We searched among 9 crystals of space group R-3m for one with a maximum zone-centre phonon frequency without LO shift of 364 cm⁻¹, within 7 cm⁻¹, calculating the maximum zone-centre phonon frequency without LO shift of one candidate at a time with PBE+D3(BJ) in VASP 6.6.1. Each candidate's volume per atom had been calculated earlier. The values were as follows.

```
candidate,volume per atom (Å³)
P2Se3,20.1
LiAsBr4,24.0
Cd2I3Cl,33.5
CdI2,35.4
KNaF2,15.6
NbS2,18.9
NiCl2,19.5
Zn2N,12.1
In2S3,22.1
```

The choice was guided by earlier results for crystals of space group R-3m: among them, a larger volume per atom mostly came with a lower maximum zone-centre phonon frequency without LO shift.

We began with NbS2 and obtained 403 cm⁻¹.

Since the last result was too high, a candidate with a larger volume per atom was taken. For In2S3 (22.1 Å³), 288 cm⁻¹ was obtained.

The linear estimate from the last two runs was a volume per atom of about 20.0 Å³. Among the crystals left, P2Se3, at 20.1 Å³, was nearest, and its calculation gave 363 cm⁻¹.

This crystal fell within the tolerance, so the search was complete after three runs.